Searching crystals of three elements for a wanted minimum direct gap

We have 10 crystals of three elements. We want one with a minimum direct gap of 0.41 eV, give or take 0.10 eV. Each candidate is calculated in turn, using rSCAN in GPAW. The structures used here were not relaxed with the same method. They had been relaxed with PBE first.

To guide the choice, we use the mean atomic mass. It is known for all candidates, as listed below.

```
candidate         mean atomic mass (u)
Ba3WS6 (Fm-3m)                    78.8
Ga3AsP2 (P3m1)                    57.7
AlGa3O6 (R3)                      33.2
Ga4As3P (Amm2)                    66.8
Tl3SbS3 (R3m)                    118.7
TiSi2C3 (P6_3mc)                  23.3
ZrTi3O8 (C222)                    30.2
HfSiC2 (P3m1)                     57.6
LiAgF2 (Pmn2_1)                   38.2
LiScF4 (R-3m)                     21.3
```

For crystals of three elements, past results show a trend. When the mean atomic mass is higher, the minimum direct gap is mostly smaller. We let this guide the search.

Our first calculation is for Ga3AsP2. It gives 1.44 eV. Above the target, so the next candidate should have a higher mean atomic mass. Ba3WS6, at 78.8 u, gives 0.36 eV. We have found the crystal we were looking for. The search is over.